## A search among films that contain sulfur for a given electron affinity

Among 12 films that contain sulfur, we look for an electron affinity of 3.377 eV, within 0.040 eV, and run PBE+D3(BJ) in VASP on one candidate at a time. The crystal structures stem from an earlier PBEsol relaxation. Each candidate already has a calculated band gap, shown in the table.

| candidate | crystal structure | film | band gap (eV) |
|---|---|---|---|
| Cd5TeSeS3(11-20) | R3m | 8.5 Å | 1.47 |
| MgZn2CdS4(11-20) | P3m1 | 9.8 Å | 2.48 |
| Zn3BeSeS3(11-20) | R3m | 9.4 Å | 2.50 |
| NaBiS2(11-20) | R-3m | 16.1 Å | 1.55 |
| Zn3SeS2(11-20) | P3m1 | 3.9 Å | 2.73 |
| Zn3Cd2S5(11-20) | R3m | 7.8 Å | 2.25 |
| Be2Cd3TeS4(100) | I-4m2 | 7.7 Å | 0.71 |
| Zn2SeS(11-20) | R3m | 7.8 Å | 2.24 |
| Bi2SO2(101) | I4/mmm | 3.6 Å | 1.86 |
| Zn3Hg2SeS4(11-20) | R3m | 7.9 Å | 1.65 |
| Sn2SeS3(110) | Imm2 | 10.5 Å | 0.71 |
| Na3PS4(001) | I-43m | 10.4 Å | 2.51 |

Among films that contain sulfur, a larger band gap mostly goes with a smaller electron affinity, according to earlier results. The search uses this to pick the next candidate.

1. For Be2Cd3TeS4(100), the first candidate, we obtain an electron affinity of 3.676 eV.
2. The result exceeds the target. We therefore pick Cd5TeSeS3(11-20), whose band gap is larger at 1.47 eV, and obtain 4.155 eV.
3. With Cd5TeSeS3(11-20), the value moves away from the target despite the rule of thumb. The band gap is thus not the only factor, and we go on. Since the value lies above the target, we choose a larger band gap and calculate MgZn2CdS4(11-20) (2.48 eV), which gives 3.667 eV.
4. Since the value lies above the target, we choose a larger band gap and calculate Na3PS4(001) (2.51 eV), which gives 3.254 eV.
5. Since the value lies below the target, we choose a smaller band gap and calculate Zn3BeSeS3(11-20) (2.50 eV), which gives 3.364 eV.

This crystal is the one the search looks for, so it ends here.